Out of 12 crystals of three elements, the aim was to find one with a Debye temperature of 236 K, allowing 10 K. Candidates were calculated one after another with PET-OMat-S in UPET.

Each candidate's volume per atom had been calculated earlier. The values were as follows.

```
candidate         volume per atom (Å³)
TiRu2Mo (P4/mmm)                 14.72
BaHfAs2 (R-3m)                   26.96
Ti2AlCu (P4mm)                   15.34
RbKSr6 (P-6m2)                   59.59
Li2InSb (P4/mmm)                 20.54
Al4GaSb5 (R3m)                   30.19
CaSn2Pb (P4/mmm)                 28.28
InBSb2 (R3m)                     25.96
GaSnTe2 (P4/mmm)                 29.69
NbMoN (P4/nmm)                   12.66
PdIrGe2 (P2_1)                   15.49
NiCu9Pt2 (Cmmm)                  12.42
```

Among crystals of three elements, earlier results showed that the Debye temperature was mostly lower where the volume per atom was larger. The search followed this trend. We began with CaSn2Pb and obtained 179 K. The value lay below the target, so the search moved to a smaller volume per atom. For InBSb2, with 25.96 Å³, the calculation gave 184 K. The last value fell short of the target, so Li2InSb, with its smaller volume per atom of 20.54 Å³, was calculated next, giving 231 K. The search was finished after three runs: the value for Li2InSb came to 231 K.